Which of 14 crystals that contain phosphorus has a density of 9.92 g/cm³, to within 0.10 g/cm³? To answer this, candidates are calculated one after another with rev-vdW-DF2, using VASP.

The table below gives the known mean atomic mass for every candidate.

| candidate | structure | mean atomic mass (u) |
|---|---|---|
| Sn4P3 | R-3m | 81 |
| AlBP2 | Amm2 | 25 |
| MnCrP2S6 | C2 | 36 |
| CrPI | R3m | 70 |
| P8Se11O | P1 | 57 |
| Mn2AsPS6 | Cm | 41 |
| SnPO3 | C2/m | 40 |
| InBP2 | P-6m2 | 47 |
| In3B3PN5 | P3m1 | 40 |
| B4PN3 | P-6m2 | 15 |
| VCuP2S6 | C2 | 37 |
| GaBAsP | R3m | 47 |
| InFePBr | P4mm | 70 |
| WP2 | I4/mmm | 82 |

For crystals that contain phosphorus, a higher mean atomic mass has mostly been accompanied by a higher density in earlier results. This relation is used to direct the search. The first candidate is In3B3PN5, whose density comes out as 5.79 g/cm³. Because the result is too low, a candidate with a higher mean atomic mass followed, namely Sn4P3 with 81 u. The calculated value is 5.72 g/cm³. The result for Sn4P3 moved away from the target, contrary to the rule of thumb, which indicates that mean atomic mass is not the only factor. The search continues. As the value is too low, the search moved to a higher mean atomic mass, taking WP2 (82 u). The outcome was 9.87 g/cm³. The result matches the target of 9.92 g/cm³, so this is the crystal that was looked for.